The task is to find, among 8 crystals that contain calcium, a crystal with a density of 4.9 g/cm³, to within 0.2 g/cm³, calculating one candidate at a time with LDA in Quantum ESPRESSO 7.5. To guide the choice, this is the mean atomic mass of every candidate, already known:

| candidate | mean atomic mass (u) |
|---|---|
| SrCaHf2O6 (Imm2) | 58 |
| CaCu2Si2 (Fmmm) | 45 |
| CaB6 (Pm-3m) | 15 |
| SrCaO2 (P4/mmm) | 40 |
| CaGaSiH (P3m1) | 35 |
| CaHfCo5Ni5 (Cmm2) | 67 |
| CaNi2Ge2 (I4/mmm) | 61 |
| Ca4GeBr4 (P-43m) | 61 |

So, going by earlier results for crystals that contain calcium, a higher mean atomic mass mostly means a higher density, and that is how the candidate is chosen.

1. Beginning with CaNi2Ge2, we get a density of 6.5 g/cm³.
2. The result is too high, so a crystal with a lower mean atomic mass comes next: CaCu2Si2, with a mean atomic mass of 45 u. It gives 4.9 g/cm³.

This is the one we wanted, and the search ends after two runs.